**How to screen crystals that contain rhenium for a target maximum zone-centre phonon frequency without LO shift**

Here we look for a crystal with a maximum zone-centre phonon frequency without LO shift of 298.0 cm⁻¹, within 20.0 cm⁻¹, among 9 crystals that contain rhenium. One candidate at a time is calculated with PBEsol using GPAW.

As a starting point, the known mean atomic mass of every candidate is listed in the table below.

| candidate | structure | mean atomic mass (u) |
|---|---|---|
| ReO3 | ReO3 type | 58.6 |
| ReW | Cmmm | 185.0 |
| ReB2 | P6_3/mmc | 69.3 |
| Co2ReSi | Heusler | 83.0 |
| ReW3 | Immm | 184.4 |
| ReC2 | P6_3/mmc | 70.1 |
| ReW3 | P2/m | 184.4 |
| ZnRe2 | I4/mmm | 145.9 |
| Fe2ReSi | Heusler | 81.5 |

Since earlier results for crystals that contain rhenium show that a higher mean atomic mass mostly comes with a lower maximum zone-centre phonon frequency without LO shift, the mean atomic mass gives us a hint about where to look. To start, we calculate Co2ReSi and obtain 266.2 cm⁻¹. Because the result is too low, we choose ReC2, whose mean atomic mass of 70.1 u is lower. Its result is 625.5 cm⁻¹. Next, we draw a straight line through the last two results. It meets the target near a mean atomic mass of 81.9 u, so we take Fe2ReSi, the closest remaining candidate at 81.5 u, and get 300.9 cm⁻¹. Here we have found the crystal we wanted, after three runs.